The task is to find, among 9 crystals that contain tin, a crystal with a band gap of 0.212 eV, within 0.030 eV. The band gap is computed for one candidate after another, using rev-vdW-DF2 in Quantum ESPRESSO 7.5. The table lists the formation energy of each candidate. These values come from earlier calculations.

```
candidate    structure  formation energy (eV/atom)
SnPbSe3           P3m1                      -0.366
Pd4SnTe5Se5       P3m1                      -0.233
SnPbI4            R-3m                      -0.870
Sn3Pb5TeSe7         Pm                      -0.503
Sn6Se5S           Amm2                      -0.483
ZnSnTeSe         P-6m2                      -0.204
Sn5Se7S3          P3m1                      -0.377
NbMoSnSe6         P3m1                      -0.463
PbSnS2             R3m                      -0.387
```

For crystals that contain tin, earlier results link the formation energy to the band gap. A higher formation energy mostly comes with a smaller band gap. The search follows this trend.

Step 1: calculate NbMoSnSe6. The result is 0.000 eV. The result falls short of the target. The next candidate should have a lower formation energy. We take Sn3Pb5TeSe7, whose formation energy is -0.503 eV/atom, and obtain 0.235 eV. The tolerance is met. We have found the crystal after two runs.